The question was at which strain along [001] under uniaxial stress the volume per atom of Ga2In4As3P3 (Cm) reaches 24.70 Å³, within 0.01 Å³. I answered it with PBEsol calculations in VASP 6.6.1. The setup allows runs at -2.25, -1.5, -0.75 and 0 %, but not at any other setting.

At 0 %, the first result was 24.88 Å³. With the current value too high, and given that stretching a crystal usually gives it more volume, the sensible next step was -0.75 %. It produced 24.79 Å³.

Going by a straight line through the last two points, about -1.50 % should hit the target. The nearest setting, -1.5 %, gave 24.70 Å³. That was close enough, so the search ended after three runs.